## Crystals that contain carbon: a search by effective hole mass

We search 11 crystals that contain carbon for one with an effective hole mass of 0.410 mₑ, allowing 0.090 mₑ either way. Each candidate is calculated on its own, with PBEsol in VASP. Here is the band gap for each candidate, as found in earlier calculations:

```
candidate         band gap (eV)
CsCNO (Pnma)               4.49
Si3SnC2 (P321)             0.80
CaZnC2O6 (R-3)             4.00
AgCNO (R3m)                1.70
SrCO3 (R-3c)               4.69
CO2 (P4_12_12)             6.49
SiSnC2 (R3m)               0.87
GeC (R-3m)                 0.41
Si5SnC6 (C2)               1.30
Ga2CS (P3m1)               1.12
KLaC2O6 (Pmn2_1)           3.85
```

Earlier results tell us something useful about crystals that contain carbon: when the band gap is larger, the effective hole mass is mostly larger as well. This guides which candidate we pick. For CO2, the first one we try, the effective hole mass is 1.401 mₑ. Since the result is too high, the next candidate should have a smaller band gap. We take CsCNO (4.49 eV) and get 3.175 mₑ. This time the rule of thumb did not work: the result for CsCNO moved away from the target. Other things besides the band gap matter, and the search goes on. To bring the value down, we go to a crystal with a smaller band gap: GeC, at 0.41 eV. This gives 0.307 mₑ. With a straight line through the last two results, the target should be at a band gap of about 0.56 eV. Nearest to that among the rest is Si3SnC2, at 0.80 eV, which gives 0.304 mₑ. The value for Si3SnC2 went the wrong way, even though its band gap suggested otherwise. So the band gap is not all that counts, and we continue. Since the result is too low, the next candidate should have a larger band gap. We take Ga2CS (1.12 eV) and get 0.338 mₑ. That is the crystal we wanted. The search ends here.